This entry determines, by PBE calculations in GPAW, the biaxial strain in the (0001) plane at which CrFeAs2 (P-3m1) attains a volume per atom of 15.22 Å³ within 0.01 Å³. For this question I am restricted to runs at 0, +0.5, +1 and +1.5 %.

I start at 0 % and obtain 15.04 Å³.

So far the result is too low. It is known that stretching a crystal usually gives it more volume. This points me to +1 %, and that run gives 15.22 Å³. This meets the target of 15.22 Å³ within the tolerance, so no further run is needed.